Calculations with GFN1-xTB in tblite determine which biaxial strain in the (0001) plane brings the density of Si5PbN8 (R-3m) to 5.72 g/cm³, within 0.01 g/cm³. Only the settings -1.5, -0.75, 0, +0.75 and +1.5 % are accessible to the calculations.

The search starts at 0 %, which gives 5.59 g/cm³. The current value is too low. Since stretching a crystal usually lowers its density, the next run moves to -1.5 %, which gives 5.72 g/cm³. This is within the tolerance of the target, and the search stops after two runs.